# A worked example: the minimum direct gap of BiO2 (C2/c) as a function of the strain along [001] under uniaxial stress

Using PBEsol in VASP, we will search for the strain along [001] under uniaxial stress at which the minimum direct gap of BiO2 (C2/c) comes to 1.361 eV, allowing a deviation of 0.007 eV. For this question, the allowed settings are 0, +1, +2 and +3 %. A run at any other setting is not possible.

At 0 %, the first run comes out at 1.259 eV.

Because we started at an extreme setting and the result was too low, there is only one direction left to go. Next comes +1 %, which gives 1.321 eV.

A straight line through the last two runs reaches the target at about +1.6 %. The nearest available setting is +2 %, which gives 1.364 eV.

We are now within the tolerance, which ends the search after three runs.